At which share of In replaced by Sc does the band gap of GaInO3 (P6_3/mmc) reach 3.23 eV, within 0.06 eV? Calculations with r2SCAN+D3(BJ) in the unnamed code answer this. Structural relaxation had been done earlier, with HSE06. The choice is limited to 0, 25, 50, 75 and 100 %, since these are the only settings at which runs can be made.

At 0 %, the first run yields 2.25 eV. The first run used a setting at one end of the available range, and its result was too low. Only settings on one side of it remain, so the next run uses 25 %, which gives 2.60 eV. A straight line through the last two runs reaches the target at about 70 %. The nearest available setting is 75 %, which gives 3.26 eV. This is within the tolerance of the target, so the search ends after three runs.